The aim is to find, among 11 crystals of space group R3, one with a band gap of 3.7 eV to within 0.1 eV. Each candidate was calculated in turn with r2SCAN+D3(BJ) in VASP 6.6.1. The crystal structures had been relaxed beforehand with PBE. Each candidate's mean atomic mass, already known, is given below.

```
candidate  mean atomic mass (u)
AlGaIn2O6                  42.2
Cd2SiSnO6                  46.8
Mg2SiGeO6                  24.5
GaCuSn2O6                  46.7
AlGa3O6                    33.2
ZnCdGe2O6                  41.9
GaIn3O6                    51.0
MgCdGe2O6                  37.8
GaInSn2O6                  51.8
CdCuGe2O6                  41.7
MgCdSn2O6                  47.0
```

The choice is guided by earlier results for crystals of space group R3: in these, a higher mean atomic mass usually comes with a smaller band gap. First up is Cd2SiSnO6: its band gap comes out at 1.2 eV. That is too low, so next is a crystal with a lower mean atomic mass: MgCdGe2O6, at 37.8 u. It gives 2.9 eV. The last two results, taken on a straight line, point to a mean atomic mass near 33.6 u. Next is AlGa3O6, closest at 33.2 u. It gives 3.7 eV. This meets the target of 3.7 eV, so it is the crystal in question.